### Finding the share of Sr replaced by Ca at which BaSr3Sb2O (I4mm) reaches a target lattice parameter a

At which share of Sr replaced by Ca does the lattice parameter a of BaSr3Sb2O (I4mm) come to 4.7353 Å, within 0.0100 Å? This is determined with PBEsol in the unnamed plane-wave code. The accessible settings are limited to 0, 33.3, 66.7 and 100 %.

The calculation at 0 % comes first and gives 4.9604 Å. With the first run at an end of the range and its value too high, the remaining candidates all lie on one side. 33.3 % comes next and yields 4.9194 Å.

The last step went the right way but not far enough, so the next run is at 100 %, further on. It gives 4.7333 Å. This is within tolerance of the target, and the search ends. An interpolation between the runs puts exactly 4.7353 Å at about 99.3 %.

The runs described above are summarized in the following table, in order of execution.

```
share replaced (%)	a (Å)
0	4.9604
33.3	4.9194
100	4.7333
```